**Screening of crystals that contain rhodium for a prescribed bulk modulus**

From 8 crystals that contain rhodium, a crystal with a bulk modulus of 212.3 GPa, within 2.0 GPa, is to be found. Candidates are calculated singly with LDA in the unnamed plane-wave code. The table below lists the mean nearest-neighbour distance of every candidate, as obtained in earlier calculations.

| candidate | structure | mean nearest-neighbour distance (Å) |
|---|---|---|
| ScRh | CsCl type | 2.7308 |
| MnAlNiRh | Pmmm | 2.5034 |
| MnCoRhGe | F-43m | 2.5079 |
| YRh | CsCl type | 2.9013 |
| ThRh3 | Cu3Au type | 2.8563 |
| MnInNiRh | Pmmm | 2.6239 |
| MnZnNiRh | Pmmm | 2.4983 |
| MnGaNiRh | Pmmm | 2.5178 |

The choice is guided by a trend seen in earlier results for crystals that contain rhodium: as the mean nearest-neighbour distance rises, the bulk modulus mostly falls. MnCoRhGe is calculated first, giving 236.9 GPa. The result is too high. MnInNiRh, whose mean nearest-neighbour distance is larger at 2.6239 Å, follows and gives 185.6 GPa. From a straight line through the two latest results, a mean nearest-neighbour distance of about 2.5635 Å is expected. Of the remaining crystals, MnGaNiRh (2.5178 Å) is nearest, giving 212.5 GPa. The crystal sought is thus identified after three runs.